The aim is to find, among 8 crystals of space group P2_1/m, a crystal whose band gap is 0.742 eV to within 0.100 eV. The band gap was computed with SCAN in GPAW, one candidate at a time. The crystal structures used here had been relaxed beforehand with r2SCAN. Before the search, the mean atomic mass of each candidate was already available. It is listed below.

| candidate | mean atomic mass (u) |
|---|---|
| HfTiO4 | 48.4 |
| Ag3SiP7 | 51.7 |
| Rb2Li2SeS | 49.3 |
| HfTiSe4 | 90.4 |
| Ag3SnP7 | 59.9 |
| Cu2Pt | 107.4 |
| HfTiS4 | 59.1 |
| Ag3PbP7 | 68.0 |

The choice is guided by earlier results for crystals of space group P2_1/m: those with a higher mean atomic mass mostly have a smaller band gap.

A first calculation for Rb2Li2SeS gives 3.097 eV. This is too high, so the next candidate should have a higher mean atomic mass. We chose HfTiSe4, with a mean atomic mass of 90.4 u, which gives 0.608 eV. Since the result is too low, we moved to a lower mean atomic mass and calculated Ag3PbP7 (68.0 u), obtaining 0.764 eV. That matches the target of 0.742 eV, so this is the crystal sought, found after three runs.